The question here is at which biaxial strain in the (100) plane the mean nearest-neighbour distance of WMoSe4 (Pmma) reaches 2.549 Å, within 0.001 Å, and we answer it with GFN1-xTB calculations in tblite 0.8.0. What we have to work with is a fixed set of settings, namely 0, +1, +2 and +3 %.

First we try 0 %. That gives 2.534 Å. What we have so far is too low. Physics helps here: stretching a crystal usually moves its atoms apart. Following that, the next setting is +1 %, and it gives 2.542 Å. From the last two runs, a straight line suggests about +1.9 %. So +2 % is next, being the nearest we have, and it comes out at 2.549 Å. So we have hit the target of 2.549 Å within the tolerance, and it took three runs in total.

Below, the runs we just went through are gathered into a single table, kept in the order they were done.

| strain (%) | mean nearest-neighbour distance (Å) |
|---|---|
| 0 | 2.534 |
| 1 | 2.542 |
| 2 | 2.549 |